Which of 12 films with (010) faces that contain silicon has a work function of 4.730 eV, within 0.070 eV, was determined by calculating the work function of the candidates one by one with PBEsol in VASP 6.6.1. Earlier calculations provide the mean nearest-neighbour distance for every candidate. These values are given below.

```
candidate          crystal structure                    film  mean nearest-neighbour distance (Å)
SrHfRu4Si4(010)                 C2/m                   6.2 Å                               2.4689
Si2GeSn(010)                      Cm                   5.1 Å                               2.5362
HfPtSi2(010)                  Pmc2_1                   6.8 Å                               2.5016
Zr3Hf3SiC2N3(010)                 Cm                   5.0 Å                               2.1452
TaWSi(010)                      Ima2                   6.0 Å                               2.4970
CoNiSi2(010)                  Pmc2_1                  11.5 Å                               2.2350
Ba2Si3Ge(010)                   Imm2                   7.1 Å                               2.6674
NiPt5Si3(010)                   Amm2                  11.3 Å                               2.3706
Si3GeC2(010)                      Cc                  10.1 Å                               1.9472
NiSi(010)                          –  8 Å, Ni at the surface                               2.3036
HfSi(010)                       Pnma                   9.4 Å                               2.5305
ZrTiNiSi3(010)                  Amm2                   3.7 Å                               2.3989
```

For films with (010) faces that contain silicon, earlier results indicate that the work function is mostly smaller when the mean nearest-neighbour distance is larger. This relation was applied in selecting the candidates.

A value of 5.199 eV was obtained for the first candidate, NiPt5Si3(010).

As the value was too high, HfPtSi2(010) was taken next because of its larger mean nearest-neighbour distance of 2.5016 Å. A value of 3.432 eV was obtained.

According to a linear estimate, the target corresponded to a mean nearest-neighbour distance of about 2.4054 Å. The next candidate was ZrTiNiSi3(010) (2.3989 Å), which gave 4.262 eV.

The search did not yield the wanted crystal. According to the rule followed and the results collected, its mean nearest-neighbour distance should lie between 2.3706 Å and 2.3989 Å. No candidate that remains untried has a mean nearest-neighbour distance in this interval. The closest result was obtained for ZrTiNiSi3(010), for which 4.262 eV was computed.